# Search for a target formation energy among crystals of space group I-42d

The search looks among 11 crystals of space group I-42d for one with a formation energy of -0.7114 eV/atom, within 0.0300 eV/atom. Candidates are calculated one by one with r2SCAN+D4 in the unnamed code. The following values of mean nearest-neighbour distance come from earlier calculations on the candidates.

\begin{tabular}{lr}
\hline
candidate & mean nearest-neighbour distance (Å) \\
\hline
In2AsP & 2.5741 \\
LiGaS2 & 2.3104 \\
InAgSe2 & 2.6114 \\
Ga2SiS & 2.3830 \\
Hg2SeS & 2.5866 \\
LiGaSe2 & 2.4376 \\
GaAlP2 & 2.3581 \\
Cd2SeS & 2.5656 \\
GaAuS2 & 2.3391 \\
Zn2SeS & 2.3585 \\
AlGaBi2 & 2.7407 \\
\hline
\end{tabular}

Among crystals of space group I-42d, a larger mean nearest-neighbour distance has mostly gone with a higher formation energy in earlier results. The search uses this to pick the next candidate.

1. For Cd2SeS, the first candidate, the formation energy comes out as -0.7992 eV/atom.
2. The result falls short of the target. Hg2SeS, whose mean nearest-neighbour distance is larger at 2.5866 Å, follows and gives -0.2512 eV/atom.
3. Since the value is above the target, In2AsP is chosen for its smaller mean nearest-neighbour distance of 2.5741 Å. Its result is -0.3694 eV/atom.

The results so far and the rule guiding the search place the wanted crystal at a mean nearest-neighbour distance between 2.5656 Å and 2.5741 Å. No untried candidate falls in this range. The closest result was that of Cd2SeS, at -0.7992 eV/atom.